The question: at which strain along [100] under uniaxial stress does the mean nearest-neighbour distance of YSc4GaN6 (P2/m) reach 2.209 Å, within 0.001 Å? Calculations with PBEsol in VASP 6.6.1 answer it. Runs are available only at 0, +1.5, +3 and +4.5 %.

First run: at 0 %, the result is 2.220 Å.

The first run used an extreme setting. Its value is too high. Only settings on one side remain. The next run uses +1.5 %. It gives 2.217 Å.

Fitting a straight line to the last two runs gives about +5.5 %. So the next run is at +4.5 %. It gives 2.209 Å.

This falls within the tolerance. No further runs are needed.